At which pressure does the band gap of SrTi2PbO6 (P4/mmm) come to 1.403 eV? The tolerance is 0.008 eV. Runs are done with PBE in FLEUR. Relaxation of the structures preceded these runs and used r2SCAN. The choice is limited to 0, 5, 10 and 20 GPa. Runs at other settings are not possible.

The search starts at 0 GPa, which gives 1.560 eV.

Run one was at an extreme setting. The value was above the target. Only one direction is left to search. 10 GPa was tried next. Result: 1.481 eV.

A straight line through the last two runs reaches the target at about 19.9 GPa. The nearest available setting is 20 GPa. It gives 1.400 eV.

This is within the tolerance. The search ends here.